Calculations with r2SCAN in the unnamed plane-wave code determine the pressure that brings the electron mean free path at 300 K of Pt (fcc) to 6.87 nm within 0.09 nm. Runs are possible only at 0, 5, 10 and 20 GPa.

The first run, at 0 GPa, gives 5.07 nm.
Since the first run, at an extreme setting, fell short, the remaining candidates all lie on one side. 10 GPa gives 6.02 nm.
By a straight line through the last two runs, the target lies at about 18.9 GPa. Run at 20 GPa, the nearest available: 6.89 nm.
The search is complete after three runs, as this result lies within tolerance.

Below are all runs, in the order they were made.

```
pressure (GPa),electron mean free path at 300 K (nm)
0,5.07
10,6.02
20,6.89
```